At which pressure does the change in volume per atom of ReWO6 (P4/mmm) come to -1.128 %, within 0.200 %? This is determined here with PET-MAD-S 1.6 calculations carried out in UPET. Only the settings 3, 6, 9 and 12 GPa are available for the runs.

At 12 GPa, the first run gives a value of -4.431 %. The search began at one of the two extreme settings, and the value obtained there was too low. This leaves only the settings on a single side as options, and 9 GPa was run next. It gave -3.435 %. By a linear estimate from the two most recent runs, the target lies at about 2.1 GPa. The calculation at the nearest available setting, 3 GPa, gives -1.228 %. This is within the tolerance, and the search ends here after three runs.